At which biaxial strain in the (100) plane does the mean nearest-neighbour distance of TiWO4 (Cmmm) reach 1.9506 Å, within 0.0009 Å? Calculations with PBEsol in the unnamed plane-wave code answer this. The calculations are limited to -1.5, -1, -0.5 and 0 %.

First result: 1.9683 Å, at 0 %.

So far the result is too high, and stretching a crystal usually moves its atoms apart. The search therefore moves to −0.5 %, with 1.9629 Å.

A linear estimate from the last two runs puts the target at about −1.64 %, so we run the closest setting, −1.5 %, and get 1.9503 Å.

That matches 1.9506 Å within tolerance, so the search stops here, after three runs.